I want to find, among 13 crystals of space group P3m1, one with a volume per atom of 25.717 Å³, within 0.900 Å³. I compute the candidates one after another with PET-MAD-S 1.6 in UPET 0.3.1. The candidates and their known mean atomic masses:

```json
[
  {"candidate": "WSiC2", "mean atomic mass (u)": 58.99},
  {"candidate": "Ge5SnTeSe5", "mean atomic mass (u)": 83.69},
  {"candidate": "Mg2CdTe2Se", "mean atomic mass (u)": 82.53},
  {"candidate": "TaVSi", "mean atomic mass (u)": 86.66},
  {"candidate": "Al5BP2N4", "mean atomic mass (u)": 21.97},
  {"candidate": "AlGaBSb3", "mean atomic mass (u)": 78.80},
  {"candidate": "TiNbN2", "mean atomic mass (u)": 42.20},
  {"candidate": "Ga3In2AuSb6", "mean atomic mass (u)": 113.86},
  {"candidate": "CdHg2Te3", "mean atomic mass (u)": 149.40},
  {"candidate": "Hg3Pb3Te4Se2", "mean atomic mass (u)": 157.64},
  {"candidate": "Al3PN2", "mean atomic mass (u)": 23.32},
  {"candidate": "CuAuPdSn2", "mean atomic mass (u)": 120.87},
  {"candidate": "GeSnC2", "mean atomic mass (u)": 53.84}
]
```

In earlier results for crystals of space group P3m1, the ones with a higher mean atomic mass have mostly shown a larger volume per atom. This guides which candidate I try next. The first candidate is Al3PN2, which gives 13.171 Å³. Since the result falls short of the target, I choose Mg2CdTe2Se, with a higher mean atomic mass of 82.53 u. It yields 31.642 Å³. The linear estimate points to a mean atomic mass of about 63.54 u. I take WSiC2, whose mean atomic mass of 58.99 u is nearest among the remaining ones, and get 11.414 Å³. From a straight line through the previous two points, I expect the target at a mean atomic mass of roughly 75.63 u. I calculate AlGaBSb3 (78.80 u), the nearest one left, and obtain 25.379 Å³. This is the crystal sought. The search is complete.